Calculations with PBEsol in the unnamed code were used to find the strain along [001] under uniaxial stress at which V2CuO6 (P-1) has a volume per atom of 12.763 Å³, within 0.020 Å³. No setting other than -2, -1, 0, +1 and +2 % is accessible to the calculations.

The starting point was 0 %, which gave 12.657 Å³. So far the result is too low. It is known that stretching a crystal usually gives it more volume. The search therefore moves to +1 %. There the value is 12.758 Å³. This lies within the tolerance of the target value. No further runs are needed.